**Finding the pressure that gives Rb2CuSbCl6 (P-3m1) the band gap I want**

Which pressure brings the band gap of Rb2CuSbCl6 (P-3m1) to 1.646 eV, within 0.005 eV, can be answered with PBEsol calculations in Quantum ESPRESSO 7.5, and that is what was done here. Runs are only possible at 0, 1.5, 3, 4.5 and 6 GPa, so the answer has to come from one of those settings.

At 3 GPa, the first result is 1.696 eV. That is too high, and since a single run does not show which way to go, a second run was made at 4.5 GPa, giving 1.662 eV. The last step went the right way but not far enough, so the next run is further on at 6 GPa, giving 1.636 eV. Since 4.5 GPa and 6 GPa are neighbours and their results fall on either side of 1.646 eV, there is no setting left between them to try. Neither is within the tolerance, so the best we can report is 6 GPa with 1.636 eV, along with a linear estimate of about 5.4 GPa for where the target would be reached.